The task is to find, among 9 crystals that contain phosphorus, one with an effective electron mass within 0.04 mₑ of 0.18 mₑ. Each candidate requires a separate rev-vdW-DF2 calculation in CP2K. The geometries were taken from a prior relaxation with PBE+D3(BJ). The band gap of each candidate is known from earlier calculations and is listed below.

| candidate | structure | band gap (eV) |
|---|---|---|
| AsPO4 | Pnma | 4.59 |
| Zn2PI | R3m | 0.80 |
| In2PCl | R3m | 1.15 |
| Al2PBrCl2 | P2/m | 1.93 |
| B6PN5 | Amm2 | 0.36 |
| Lu2PBrCl2 | P2/m | 1.72 |
| Sc2PBrCl2 | P2/m | 1.24 |
| AlB7P8 | P-6m2 | 0.64 |
| Pd3P2S8 | P-3m1 | 1.35 |

The choice is guided by earlier results for crystals that contain phosphorus, in which a larger band gap was mostly accompanied by a larger effective electron mass.

The first candidate is Lu2PBrCl2, with an effective electron mass of 0.82 mₑ. The result exceeds the target. The next candidate has a smaller band gap: Zn2PI (0.80 eV), giving 0.15 mₑ. This crystal is the one sought, and the search ends after two runs.